**Locating a target transverse speed of sound within crystals of the Cu3Au type**

The question is which of 15 crystals of the Cu3Au type has a transverse speed of sound equal to 1.784 km/s to within 0.070 km/s. Candidates are calculated one after another with PBE, using VASP 6.6.1.

The following table gives the mean atomic mass of every candidate, which is available in advance.

| candidate | mean atomic mass (u) |
|---|---|
| YTl3 | 175.51 |
| Pd3Ru | 105.08 |
| NiCu3 | 62.33 |
| LaTl3 | 188.01 |
| Ni3Sn | 73.70 |
| Co3Ag | 71.17 |
| ZnPt3 | 162.66 |
| Fe3Sn | 71.56 |
| CdPt3 | 174.41 |
| Ni3Pd | 70.62 |
| TiAl3 | 32.20 |
| InPt3 | 175.01 |
| FeCo3 | 58.16 |
| Pd3Sn | 109.49 |
| Pt3Sn | 175.99 |

Among crystals of the Cu3Au type, a higher mean atomic mass has mostly gone with a lower transverse speed of sound in earlier results. The next candidate is chosen on this basis.

Starting with Co3Ag, the calculation yields a transverse speed of sound of 2.893 km/s.

The value is too high. ZnPt3, with its higher mean atomic mass of 162.66 u, is calculated next and yields 1.971 km/s.

The two most recent results, on a straight line, reach the target at a mean atomic mass of approximately 181.22 u. Calculated next: Pt3Sn (175.99 u), with 1.853 km/s.

The value lies within the tolerance around the target of 1.784 km/s, so this crystal is the one sought.